**Finding the biaxial strain in the (0001) plane that gives Sc2Ge2Te5 (P-3m1) a chosen volume per atom**

Which biaxial strain in the (0001) plane gives Sc2Ge2Te5 (P-3m1) a volume per atom of 29.141 Å³, to within 0.060 Å³? rev-vdW-DF2 runs in VASP settle this. The accessible settings are limited to -1.6, -0.8, 0, +0.8 and +1.6 %.

A first run at 0 % yields 28.535 Å³.

The result so far is too low. As stretching a crystal usually gives it more volume, the search moves to +1.6 %, which yields 29.120 Å³.

The result is close enough to 29.141 Å³, and the search is complete after two runs.